Screening crystals of space group Pmc2_1 for a target mean nearest-neighbour distance

Calculations with PBEsol in CP2K were made, one candidate at a time, to find which of 9 crystals of space group Pmc2_1 reached a mean nearest-neighbour distance of 2.3435 Å, within 0.0300 Å.

The mean atomic mass of each candidate was already known and is listed in the following table.

| candidate | mean atomic mass (u) |
|---|---|
| TiWSi2 | 71.97 |
| TaNbO5 | 50.55 |
| Pd4SiGe | 87.73 |
| ZnCuS2 | 48.26 |
| NiIrSi2 | 76.77 |
| ZnCdO2 | 52.45 |
| ZnCuTe2 | 96.03 |
| HgSnH2O4 | 48.16 |
| NiPdSi2 | 55.32 |

In selecting candidates, I relied on the trend found earlier for crystals of space group Pmc2_1: those with a higher mean atomic mass mostly showed a larger mean nearest-neighbour distance.

1. The search began with TiWSi2, which gave 2.4908 Å.
2. This was too high, so a crystal with a lower mean atomic mass was tried next: ZnCdO2, with a mean atomic mass of 52.45 u. It gave 2.0309 Å.
3. Since the result was too low, the next candidate was chosen with a higher mean atomic mass. This was NiPdSi2 (55.32 u), which gave 2.3308 Å.

This crystal therefore matched the target of 2.3435 Å, and the search was complete after three runs.